Which of the 12 crystals that contain ruthenium reaches a degree of spin polarisation near the Fermi level of 48.85 %, within 2.00 %? We answer this by calculating candidates one at a time with r2SCAN in the unnamed code.

For each candidate, the mean nearest-neighbour distance is known from previous calculations, as listed below.

```
candidate	structure	mean nearest-neighbour distance (Å)
Ni2Ru2SiGe	P4mm	2.36
AlRuO3	cubic perovskite	1.99
NbRuPb2O6	P4/mmm	2.13
RuBiO3	cubic perovskite	2.14
Ba2RuSnO6	Fm-3m	2.19
ZrRuN2	P4/mmm	2.22
VRuGe2	Heusler	2.64
Ba2ZrRuO6	Fm-3m	2.19
ZrRuPb2O6	Fm-3m	2.16
Fe7Ru	Fm-3m	2.61
Ca2LiRuO6	I4/m	1.99
CaRuO3	cubic perovskite	2.11
```

Earlier results for crystals that contain ruthenium show that those with a larger mean nearest-neighbour distance mostly have a lower degree of spin polarisation near the Fermi level. We use this to guide the choice of candidates.

A first run for VRuGe2 yields 17.47 %.

Too low. We therefore moved to a smaller mean nearest-neighbour distance and took Ni2Ru2SiGe, with 2.36 Å. It yields 40.74 %.

The last two results define a straight line that reaches the target at a mean nearest-neighbour distance of about 2.26 Å. Among those left, ZrRuN2 is closest (2.22 Å), and its result is 48.70 %.

This crystal is the one we were looking for, so the search stops here.